This entry determines the pressure at which the Drude plasma energy of Ta (bcc) reaches 9.252 eV, within 0.010 eV, using revPBE calculations in Elk. Structural relaxation preceded these calculations and was done with PBEsol. Of all possible settings, only 0, 1.5, 3 and 4.5 GPa are covered by calculations.

The search begins at 0 GPa, with a result of 9.048 eV. Too low a value at the very first setting, which lies at one end of the range, leaves settings on one side only. Of these, 3 GPa is tried next and gives 9.185 eV. A straight line through the last two runs reaches the target at about 4.5 GPa. The nearest available setting is 4.5 GPa, which gives 9.251 eV. With that, the result lies within the tolerance, and the search stops after three runs.